Finding a crystal with a set Young's modulus among crystals of three elements

Of 12 crystals of three elements, we looked for one with a Young's modulus of 100 GPa to within 10 GPa, calculating the Young's modulus with r2SCAN in the unnamed code for one candidate at a time. Earlier calculations had given the volume per atom for every candidate, as listed below.

```
candidate	volume per atom (Å³)
TiTaW2 (Cmm2)	16.55
ZrZnN2 (P3m1)	12.28
TaNbGe (P3m1)	18.22
RuSiGe (P4/nmm)	15.14
Co2IrSn3 (Cmmm)	17.73
CoNiSi4 (P4/mmm)	12.65
SiGe4Sn3 (P-43m)	26.70
TaNb2N3 (R32)	10.83
NbAl10W (P312)	15.54
ThMoB4 (Cmmm)	11.38
V2Cd2O7 (C2/m)	14.06
Hf2Nb2C3 (I4/mmm)	13.37
```

We relied on a trend seen earlier for crystals of three elements, where those with a larger volume per atom mostly had a lower Young's modulus.

We started with RuSiGe, which gave 228 GPa. This was too high, so the next candidate had a larger volume per atom: TaNbGe, at 18.22 Å³. It gave 101 GPa. This was the crystal the search had been looking for, found after two runs.